At which strain along [110] under uniaxial stress does the band gap of MgO (rock salt) come to 4.424 eV, within 0.020 eV? Calculations with revTPSS, carried out in VASP 6.6.1, are used to answer this. Only the settings 0, +1.2, +2.4 and +3.6 % are available for the runs.

Starting at 0 %, the calculation gives 4.679 eV.

The first run, at the extreme setting, gave a value that was too high, which leaves only one direction open. The run at +1.2 % comes next and yields 4.548 eV.

Taking the last two runs and assuming a straight line, the target is expected near +2.3 %. The nearest possible setting is +2.4 %, and it gives 4.417 eV.

The target is thus met within the tolerance, and the search concludes after three runs.